At which biaxial strain in the (001) plane does the volume per atom of SnO2 (rutile) come to 12.15 Å³, to within 0.03 Å³? We answer this question with rigid-ion Morse calculations in LAMMPS. The search is restricted to the settings at which runs can be performed, namely 0, +1, +2 and +3 %.

The calculation at +2 %, our starting point, gives 12.31 Å³.
We know from physics that stretching a crystal usually gives it more volume. With the present value too high, the appropriate next setting is +1 %, and the calculation there gives 12.13 Å³.
This value is close enough to 12.15 Å³, and the search is complete after two runs.